The task is to find, among 13 aluminium vacancies, one with a defect formation energy of 6.97 eV within 0.30 eV. Candidates are calculated one by one with MACE-MPA-0 in MACE. The following table lists the outward shift of the neighbours for every candidate, taken from earlier calculations.

```
candidate,crystal structure,defect,mean outward shift of neighbours (Å)
Al7Sb3As4,R3m,"Al vacancy (site 2 of 7), cell of 41 atoms",-0.332
Al2AsP,P-4m2,"Al vacancy, cell of 31 atoms",-0.249
Al5NiCu,R3m,"Al vacancy (site 3 of 5), cell of 27 atoms",-0.022
Al4GaN5,R3m,"Al vacancy (site 2 of 4), cell of 39 atoms",0.221
LaAlO3,Imma,"Al vacancy, cell of 39 atoms",0.130
Al4CuRu,P4/mmm,"Al vacancy, cell of 23 atoms",-0.069
Al5Ag2,R-3m,"Al vacancy (site 2 of 3), cell of 27 atoms",-0.034
Sc3AlN4,R-3m,"Al vacancy, cell of 31 atoms",0.138
AlN,wurtzite,"Al vacancy, +2.4% biaxial strain in the (0001) plane, cell of 47 atoms",0.253
Ti3Al5,Pmmm,"Al vacancy (site 2 of 4), cell of 31 atoms",-0.031
Al4PN3,P3m1,"Al vacancy (site 4 of 4), cell of 31 atoms",0.231
Al7Cu,R-3m,"Al vacancy (site 3 of 4), cell of 31 atoms",-0.032
Ta2NbAl12W,Pmmm,"Al vacancy (site 6 of 6), cell of 31 atoms",-0.044
```

Earlier results for aluminium vacancies show that those with a larger outward shift of the neighbours mostly have a higher defect formation energy. This guides the choice among the candidates.

The search starts with the Al vacancy in Al4CuRu, which gives 1.69 eV. The result is too low. A crystal with a larger outward shift of the neighbours follows, the Al vacancy in Al4GaN5 at 0.221 Å, and gives 8.77 eV. The last two results, joined by a straight line, call for an outward shift of the neighbours near 0.147 Å. Among those left, the Al vacancy in Sc3AlN4 (0.138 Å) is closest. It gives 6.97 eV. The result lies within the tolerance, so this crystal is the one sought. The search took three runs.